**Which of the crystals with the cubic perovskite structure has the mean nearest-neighbour distance we want**

Here the search runs over 11 crystals with the cubic perovskite structure: the aim is a mean nearest-neighbour distance of 3.18 Å, within 0.01 Å, and each candidate is calculated on its own with PET-OMat-S in UPET.

The mean atomic mass of each candidate is already known, and is listed below.

| candidate | mean atomic mass (u) |
|---|---|
| KTaO3 | 54 |
| YTiO3 | 37 |
| NdAlO3 | 44 |
| NaTaO3 | 50 |
| NaCaF3 | 24 |
| RbSnBr3 | 89 |
| LiTaO3 | 47 |
| KBiO3 | 59 |
| RbTaO3 | 63 |
| CsTaO3 | 72 |
| NdCoO3 | 50 |

For crystals with the cubic perovskite structure, past results indicate that the mean atomic mass and the mean nearest-neighbour distance tend to rise together. A higher mean atomic mass therefore points to a larger mean nearest-neighbour distance, which informs the next choice.

The first candidate is RbTaO3, with a mean nearest-neighbour distance of 2.20 Å. The result falls short, pointing to a crystal with a higher mean atomic mass. We take RbSnBr3, at 89 u, and obtain 3.18 Å. This is the crystal being sought, so the search ends here.